### A search over the strain along [001] under uniaxial stress for a target density of Zr3HfO8 (P-4m2)

The question is this. At which strain along [001] under uniaxial stress does the density of Zr3HfO8 (P-4m2) reach 7.28 g/cm³, within 0.01 g/cm³? Calculations with PBEsol in SIESTA 5.4.2 will answer it. Runs are possible at -2.4, -1.6, -0.8 and 0 %, and at no other setting.

The search starts at 0 %, which gives 7.24 g/cm³.
So far the result is too low. It is known that stretching a crystal usually lowers its density. The search therefore moves to -1.6 %. The value there is 7.32 g/cm³.
A straight line through the two latest results suggests about -0.80 %. Since -0.8 % is the nearest setting, we run there. It gives 7.28 g/cm³.
The target of 7.28 g/cm³ is thus met. The search required three runs.